### Target minimum direct gap for WSe2 (P6_3/mmc): search over number of layers

At which number of layers does the minimum direct gap of WSe2 (P6_3/mmc) come to 1.585 eV, within 0.002 eV? Calculations with LDA in FLEUR MaX-R8.1 are used to answer this. The calculations used structures previously relaxed with PBE+D3(BJ). Runs can be performed at 1, 2, 3 and 4 layers, and at no other setting.

The first run, at 2 layers, gives 1.612 eV. Being too high, and with the direction not yet known from one run, the result calls for a second run at 4 layers. This gives 1.578 eV.

With the target between the results at 2 layers and 4 layers, 3 layers is chosen next. The result is 1.584 eV. The deviation from the target is within the tolerance. The search therefore ends.